Selecting from films with (11-20) faces by ionisation energy

The task is to find, among 9 films with (11-20) faces, one whose ionisation energy is 7.251 eV within 0.080 eV. Calculations use HSE03 in VASP, one crystal at a time. The structures used here were relaxed with PBEsol in advance. The table lists the band gap of every candidate, taken from earlier calculations.

```
candidate          crystal structure   film  band gap (eV)
CdO(11-20)                  wurtzite  7.3 Å          1.684
Mg2BrCl3(11-20)                P-6m2  4.3 Å          4.658
GaInSb2(11-20)                  P3m1  6.7 Å          0.872
Tl3IBr2(11-20)                 P-6m2  6.8 Å          2.689
CdHgSeS(11-20)                   R3m  6.4 Å          1.813
AlIn2Sb2As(11-20)               P3m1  4.4 Å          1.821
GaBAs2(11-20)                    R3m  7.4 Å          1.093
AgHF2(11-20)                    R-3m  7.4 Å          3.598
ScAlInN3(11-20)                 P3m1  9.4 Å          1.081
```

The choice is guided by earlier results for films with (11-20) faces: where the band gap is larger, the ionisation energy is mostly higher as well. GaInSb2(11-20) is run first and yields 5.178 eV. Too low, so next is AgHF2(11-20), with its larger band gap (3.598 eV). It comes out at 7.199 eV. AgHF2(11-20) meets the target with 7.199 eV, after two runs.